## Pressure as a means to set the density of Tl3AsSe3 (R3m)

The question is at which pressure the density of Tl3AsSe3 (R3m) reaches 7.945 g/cm³, within 0.050 g/cm³. Calculations with PBE in CP2K 2026.2 answer it. The available runs are limited to 0, 1, 2 and 3 GPa.

A first run is made at 2 GPa. The result is 7.702 g/cm³. The next run uses 3 GPa and gives 7.960 g/cm³. This choice follows from the last result, which was too low, and from the fact that pressure raises the density. At 3 GPa, the value is 7.960 g/cm³. This meets the target.